## Determination of the pressure at which ZnTe (wurtzite) attains a given minimum direct gap

For ZnTe (wurtzite), the minimum direct gap depends on the pressure. The aim is to find the setting that gives 2.51 eV within a tolerance of 0.01 eV, and GLLB-SC calculations in GPAW are used for this. The crystal structures had been relaxed with PBEsol before these calculations were made. Only a limited set of settings is available for the calculations, namely 0, 1.5, 3 and 4.5 GPa.

First, the calculation is carried out at 1.5 GPa. The result is 2.30 eV.

As the result lies too low and one run gives no direction, a second calculation is carried out at 3 GPa. It yields 2.51 eV. This is within the tolerance, and the search is ended.